### Searching crystals that contain yttrium for a chosen band gap

This search goes through 11 crystals that contain yttrium to find one whose band gap is 1.93 eV, within 0.20 eV. Candidates are run one at a time with PBE in the unnamed plane-wave code.

For each candidate, the volume per atom is already available from earlier calculations. The values are as follows.

```
candidate    structure  volume per atom (Å³)
LaYTa2S8            Cm                  23.9
YNbS2O2          P-4m2                  16.8
YGaIn2O6            R3                  12.7
Y2Sc3InN6           Pm                  15.0
Y3ScHg4          Im-3m                  25.0
CsYWMoO8          P3m1                  22.6
YAl2       cubic Laves                  20.4
YGa2InN4            Cm                  12.3
YInB2N4             Cm                  12.8
LuYTa2O8            P2                  12.5
YScAl2O6        P4/mmm                  10.0
```

To choose the next candidate, the workflow relies on earlier results for crystals that contain yttrium: in these, a larger volume per atom mostly comes with a smaller band gap. The first candidate is Y3ScHg4, and its band gap comes out as 0.00 eV. The target lies above this result, so the search continues with YNbS2O2, which has a smaller volume per atom of 16.8 Å³. It yields 0.16 eV. The result is below the target. We move to a crystal with a smaller volume per atom, YScAl2O6 at 10.0 Å³, and obtain 1.79 eV. This crystal therefore meets the target of 1.93 eV, and the search is complete after three runs.